# Which of the crystals of four elements has the wanted mean nearest-neighbour distance

There are 14 crystals of four elements to choose from. We look for one with a mean nearest-neighbour distance of 1.9165 Å, within 0.0400 Å, calculating one candidate at a time with PBEsol in the unnamed code. The following table gives the known mean atomic mass of each candidate.

| candidate | mean atomic mass (u) |
|---|---|
| Cu2B2Te3S (C2) | 70.4 |
| KCuSbO3 (Imm2) | 45.4 |
| YFeAsO (P4/nmm) | 58.9 |
| V2Mn2SiGe (P4mm) | 52.1 |
| AlGa2AsP2 (C222_1) | 50.5 |
| Al10GaInAs12 (Amm2) | 56.4 |
| BaSnP2O8 (C2/m) | 37.2 |
| LiScAuSn (F-43m) | 91.9 |
| Ti4Pd3PtGe4 (P-43m) | 83.0 |
| TiTaAlMo (P4mm) | 87.9 |
| MgCd4Te4Se (R3m) | 106.3 |
| Hf2SiGeO8 (I-4) | 48.8 |
| GaIn7Sb7P (Cm) | 109.8 |
| BaAlGaO4 (P6_3) | 42.6 |

Earlier work on crystals of four elements shows a common tendency. Those with the higher mean atomic mass mostly also have the larger mean nearest-neighbour distance. The next candidate is chosen with this in mind.

For GaIn7Sb7P, the first candidate, the calculation yields 2.7094 Å. The result exceeds the target. We therefore turn to YFeAsO, whose mean atomic mass of 58.9 u is lower. Its value is 2.2553 Å. Too high a result points to a crystal with a lower mean atomic mass. The choice is BaSnP2O8, with 37.2 u. It yields 1.6818 Å. A straight line through the last two results puts the target at a mean atomic mass of about 46.1 u. Among the remaining candidates, KCuSbO3 comes nearest with 45.4 u, and it gives 2.0416 Å. The last two results define a straight line. It reaches the target at a mean atomic mass of roughly 42.5 u, so BaAlGaO4, at 42.6 u, is next. Its value is 1.9179 Å. The result falls within the tolerance around the target. This crystal is therefore the one looked for, found after five runs.